This search asks which biaxial strain in the (0001) plane gives MoSe2 (R3m) an effective electron mass of 0.579 mₑ, to within 0.007 mₑ. Each step is a PBE+D3(BJ) calculation in the unnamed plane-wave code. Only the settings -1.5, -0.75, 0, +0.75 and +1.5 % are available for calculation.

The first run, at −0.75 %, gives 0.524 mₑ. The value falls short, but a single point gives no direction. A second run at 0 % yields 0.556 mₑ. Fitting a straight line to the last two runs, we expect the target at about +0.54 %. The run at +0.75 %, the nearest setting, returns 0.593 mₑ. Neither 0 % nor +0.75 % hits the target within the tolerance, although these neighbouring settings bracket 0.579 mₑ. The closest result belongs to +0.75 %, at 0.593 mₑ. Drawing a straight line between the two gives an estimate of about +0.47 % for where the target lies.